## Sc3AlIn3N7 (Cm): the biaxial strain in the (001) plane that gives a chosen mean nearest-neighbour distance

Goal: the biaxial strain in the (001) plane at which the mean nearest-neighbour distance of Sc3AlIn3N7 (Cm) reaches 2.1938 Å, within 0.0020 Å. Calculations use PBEsol in Quantum ESPRESSO. Calculations can be done for 0, +1, +2 and +3 % and for no other settings.

Starting point: 0 %. Result: 2.1898 Å.

The result is too low. From physics, stretching a crystal usually moves its atoms apart. That points to +1 % as the next setting. +1 % gives 2.2009 Å.

The search ends without a match. Settings 0 % and +1 % bracket the target of 2.1938 Å. Neither is close enough. 0 % comes closest, with 2.1898 Å. Interpolating between the two gives about +0.4 %.